Which of 13 films that contain aluminium has an electron affinity of 5.0 eV, within 0.1 eV? The electron affinity is calculated with LDA in SIESTA, one candidate at a time. The geometries used here were relaxed with PBEsol first. For each candidate, the band gap is known from earlier calculations. The table shows these values.

| candidate | crystal structure | film | band gap (eV) |
|---|---|---|---|
| Al6SbAsP4(010) | Cm | 17.9 Å | 0.5 |
| Al2SbAs(11-20) | R3m | 10.5 Å | 0.5 |
| AlPO4(001) | P2_1 | 4.5 Å | 5.7 |
| MgAlGaO4(11-20) | R3m | 7.9 Å | 2.5 |
| Al5As4P(100) | I-4m2 | 6.0 Å | 0.2 |
| AlGa2N3(11-20) | P3m1 | 7.9 Å | 1.8 |
| AlNO4(100) | P2_1 | 11.6 Å | 1.6 |
| Al2InSbAs2(100) | Imm2 | 6.3 Å | 0.1 |
| InAlN2(11-20) | R3m | 6.6 Å | 1.1 |
| AlGaSbP(11-20) | P3m1 | 8.2 Å | 1.2 |
| AlGaIn2Sb4(11-20) | P3m1 | 11.2 Å | 0.9 |
| AlGaInSb3(010) | Imm2 | 8.9 Å | 0.6 |
| AlGaInN3(010) | Cm | 4.9 Å | 0.8 |

Earlier work on films that contain aluminium links band gap to electron affinity. A larger band gap mostly comes with a smaller electron affinity. The choice of candidates follows this. For the first candidate, AlPO4(001), the electron affinity is 2.8 eV. This is too low. The next candidate should have a smaller band gap. AlGaIn2Sb4(11-20), at 0.9 eV, gives 3.9 eV. The result is below the target, so we pick a crystal with a smaller band gap. This is Al2InSbAs2(100), with 0.1 eV. It yields 4.9 eV. This crystal is the one we were looking for. The search ends after three runs.